Locating the biaxial strain in the (010) plane that yields a desired mean nearest-neighbour distance for Zn2CdTe2Se (Cm)

Using the unnamed code with r2SCAN, we search for the biaxial strain in the (010) plane that brings the mean nearest-neighbour distance of Zn2CdTe2Se (Cm) to 2.575 Å within 0.003 Å. Only the settings -2.4, -1.2, 0, +1.2 and +2.4 % are admissible for the calculations.

We start at 0 % and obtain 2.563 Å.

+2.4 % is chosen next because the value is too low and stretching a crystal usually moves its atoms apart. This run gives 2.593 Å.

Linear estimation from the two latest runs gives about +1.0 %. The nearest available setting is +1.2 %, which returns 2.577 Å.

This lies within the tolerance, and the search ends after three runs.

The complete sequence of runs is given in the table below.

| strain (%) | mean nearest-neighbour distance (Å) |
|---|---|
| 0 | 2.563 |
| 2.4 | 2.593 |
| 1.2 | 2.577 |